Using WC in FLEUR, we calculate the band gap of 10 crystals of space group Imma one after the other until one reaches 4.30 eV within 0.10 eV. The crystal structures used here come from an earlier relaxation with r2SCAN. For every candidate the mean atomic mass is already known. The table gives it.

| candidate | mean atomic mass (u) |
|---|---|
| SrPdPt | 129.71 |
| HfSnS4 | 70.91 |
| LaAlO3 | 42.78 |
| NiBiO3 | 63.13 |
| SiSn2 | 88.50 |
| Al2CdS2O2 | 37.50 |
| ZrNbN2 | 53.04 |
| AlCuIr | 94.25 |
| TiSnO3 | 42.91 |
| YAlO3 | 32.78 |

The choice of the next candidate follows a trend seen in earlier results for crystals of space group Imma: a higher mean atomic mass mostly comes with a smaller band gap. The first candidate is SrPdPt, and its band gap comes out as 0.00 eV. Since the result falls short of the target, the next candidate has a lower mean atomic mass. We take TiSnO3 (42.91 u) and find 0.61 eV. Too low a value calls for a lower mean atomic mass. With 32.78 u, YAlO3 fits, and its calculation yields 4.31 eV. This crystal matches the target 4.30 eV and ends the search after three runs.